Target: a lattice parameter c of 4.677 Å for LuScSi2O7 (C2), within 0.004 Å. The setting varied is pressure, and each run uses r2SCAN in VASP 6.6.1. Only the following settings can be calculated: 0, 2, 4 and 8 GPa.

The first run, at 0 GPa, gives 4.698 Å. So far the value is too high. It is known that pressure usually shortens the lattice parameters. Accordingly, 4 GPa is tried next and gives 4.660 Å. A straight line through the last two runs reaches the target at about 2.2 GPa. The nearest available setting is 2 GPa, which gives 4.678 Å. That meets the target of 4.677 Å within the tolerance, and the search stops after three runs.

All runs described above are listed below in the order in which they were carried out.

| pressure (GPa) | c (Å) |
|---|---|
| 0 | 4.698 |
| 4 | 4.660 |
| 2 | 4.678 |